### Which of the point defects in crystals that contain gallium has the required change in volume per atom?

Worked exercise: from a list of 14 point defects in crystals that contain gallium, identify one with a change in volume per atom of -1.44 %, give or take 0.10 %. The calculations use PBE+D3(BJ) in GPAW 26.7.0 and are done one by one. For each candidate the distance to the site's neighbours has been calculated before, and the values are listed in the table.

```
candidate    crystal structure                                                               defect  mean distance to neighbours (Å)
GaIn3Te2Se2               P3m1                                           Ge-doped, cell of 32 atoms                           2.6283
GaTe                     P-6m2                                           Zn-doped, cell of 32 atoms                           2.5745
Ga4Te3Se                  P3m1                                           Cd-doped, cell of 32 atoms                           2.7103
GaSe                  P6_3/mmc                                           Sb-doped, cell of 32 atoms                           2.6176
Ga4TeSe3                  P3m1  I-doped, +2.4% biaxial strain in the (0001) plane, cell of 32 atoms                           2.8327
Ga3InSe2S2                P3m1                                                               25% Sb                           2.7518
GaInSe2                    R3m                                                             7.14% Sb                           2.7581
AlGaSeS                   P3m1                                           Zn-doped, cell of 32 atoms                           2.3658
Ga2TeSe                 P6_3mc                                           Sb-doped, cell of 32 atoms                           2.6128
Ga3InTe2Se2               P3m1                                                             12.5% As                           2.4849
Ga3InSe4                  P3m1                                           Cl-doped, cell of 32 atoms                           2.6143
Ga2TeS                   P-6m2                   6.25% Zn, +1.5% biaxial strain in the (0001) plane                           2.5587
Ga3InSe3S                 P3m1                                           Sb-doped, cell of 32 atoms                           2.5804
GaInS2                   P-6m2                                                               25% Cd                           2.5354
```

Among point defects in crystals that contain gallium, a larger distance to the site's neighbours has mostly gone with a larger change in volume per atom in earlier results, and this guides which candidate to try.

Starting with GaInS2 with 25% Cd, the calculation gives -0.91 %. To bring the value down, we move to Ga3InTe2Se2 with 12.5% As, whose distance to the site's neighbours of 2.4849 Å is smaller. Its result is -1.38 %. This is the crystal we were looking for, so the search ends here.